**Tuning the mean nearest-neighbour distance of In4SbP2N (R3m) by biaxial strain in the (0001) plane**

I need the biaxial strain in the (0001) plane at which In4SbP2N (R3m) has a mean nearest-neighbour distance of 2.439 Å, with a tolerance of 0.001 Å. To find it I ran PBEsol calculations in VASP at several settings. My runs are limited to -0.5, 0, +0.5 and +1 %.

The first run, at 0 %, gives 2.431 Å. It is known that stretching a crystal usually moves its atoms apart. The value I have is too low, so I stepped to +0.5 % on the appropriate side and obtained 2.435 Å. A straight line through the last two runs reaches the target at about +1.00 %. The nearest available setting is +1 %, which gives 2.439 Å. This value is acceptable, and I stopped the search.